The task is to find, among 13 crystals that contain sulfur, one whose minimum direct gap equals 2.99 eV to within 0.08 eV. Candidates are calculated one after another with G0W0@PBE, using VASP. Before these calculations, the structures were relaxed with a different method, r2SCAN+D3(BJ). The candidates are listed below together with their mean atomic mass, which is known beforehand.

```
candidate   structure  mean atomic mass (u)
ZrSnS4           P3m1                 56.36
HfSnSe2S2       P-3m1                 86.54
GeSn3Se4S4      P-3m1                 72.74
SnS2             Ibam                 60.94
HfSnSe2S2        P3m1                 86.54
ZrSn2S6         P-3m1                 57.89
ZrSnSe3S         P3m1                 79.82
CuBiSCl2         Cmcm                 75.10
Mo2SeS3        P2_1/m                 61.18
Mo2TeSe2S        P3m1                 84.92
Al2SeS          P-3m1                 41.25
GaS          P6_3/mmc                 50.89
SnSeS          P6_3mc                 76.58
```

In crystals that contain sulfur, as earlier calculations show, a higher mean atomic mass mostly coincides with a smaller minimum direct gap. The search takes this tendency as its guide. Beginning with SnSeS, the minimum direct gap is found to be 1.68 eV. The last result lies below the target, which points to a crystal with a lower mean atomic mass. GaS, at 50.89 u, produces 2.93 eV. This crystal is therefore the one sought, and the search ends here.